Which of 10 crystals of three elements reaches a band gap of 2.473 eV, within 0.100 eV? Each candidate is calculated in turn with PBE+D3(BJ) in SIESTA.

The following table gives, for each candidate, the formation energy obtained in earlier calculations.

```
candidate,structure,formation energy (eV/atom)
MgGeN2,R-3m,-0.62
AlInAs2,F-43m,-0.30
Mg4CdS5,R3m,-1.35
Si2SeS3,Cm,-0.65
GaInS2,P-6m2,-0.68
MgCdCl4,C2/m,-1.70
RbK5Cl6,C2/m,-2.29
Ga2SbAs,P-4m2,-0.19
AlGa2N3,R3,-1.01
LiInF4,R-3m,-2.82
```

Earlier results for crystals of three elements show that those with a higher formation energy mostly have a smaller band gap. The choice of candidate follows this rule.

The calculation for Ga2SbAs, taken first, yields 0.000 eV.

Since the result is too low, MgCdCl4 is taken next, with its lower formation energy of -1.70 eV/atom. It gives 3.978 eV.

A straight line through the last two results puts the target at a formation energy of about -1.13 eV/atom. Of the crystals left, AlGa2N3 comes nearest, at -1.01 eV/atom, and gives 2.550 eV.

This crystal matches the target, and the search ends here.